Among 11 crystals of space group C2/m, the search looks for an effective electron mass of 0.391 mₑ, allowing 0.020 mₑ. Each candidate is calculated separately with LDA in VASP.

Previous calculations provide the following band gap for the candidates.

```
candidate,band gap (eV)
Li2TaNbO6,3.63
In2Si2O7,3.03
Si3SnO8,3.59
Mg3Zn2O5,2.77
La2AlGaS6,0.61
La2AlGaO6,3.87
ZrHf3O8,3.70
Zn3SnO4,0.76
ZnSnO3,0.89
Y6InBN8,0.50
LiAsI4,1.31
```

Among crystals of space group C2/m, a larger band gap has mostly gone with a larger effective electron mass in earlier results. The search uses this as a guide.

The first candidate is ZnSnO3. Its effective electron mass comes out as 0.183 mₑ.

Since the value is below the target, the search moves to a larger band gap. LiAsI4, at 1.31 eV, yields 0.329 mₑ.

This is too low, so the next candidate has a larger band gap: Mg3Zn2O5, with 2.77 eV. It gives 0.306 mₑ.

Contrary to the rule of thumb, Mg3Zn2O5 lies further from the target. Factors other than the band gap play a part. The search goes on. Since the value is below the target, the search moves to a larger band gap. Si3SnO8, at 3.59 eV, yields 0.401 mₑ.

This crystal is the one sought, and the search stops after four runs.